Which of these 9 crystals that contain aluminium has a mean nearest-neighbour distance of 2.0641 Å? We accept anything within 0.0200 Å and check candidates one by one with PET-OMat-S calculations in UPET.

Here is the mean atomic mass of each candidate, known before the search starts.

```
candidate           mean atomic mass (u)
AlIn2Sb3 (P-3m1)                     104
HfTi2AlN (Cmcm)                       63
Al2Ga2As3P (Pm)                       56
Al8Ni5Cu2Ir (Cmmm)                    52
Al3CoCu2 (P4/mmm)                     44
Al4CoCu2Ir (P4mm)                     61
ScAl4Ga3N8 (R-3m)                     30
Al3Ga2Sb3As2 (R3m)                    74
AlB3As2P2 (R3m)                       34
```

Earlier results for crystals that contain aluminium show that those with a higher mean atomic mass mostly have a larger mean nearest-neighbour distance, and we use this to guide the choice.

We start with Al3Ga2Sb3As2, and its mean nearest-neighbour distance comes out as 2.5767 Å. The result exceeds the target, so a lower mean atomic mass is needed. AlB3As2P2 has 34 u and gives 2.0618 Å. That settles it: this is the crystal we were looking for, found after two runs.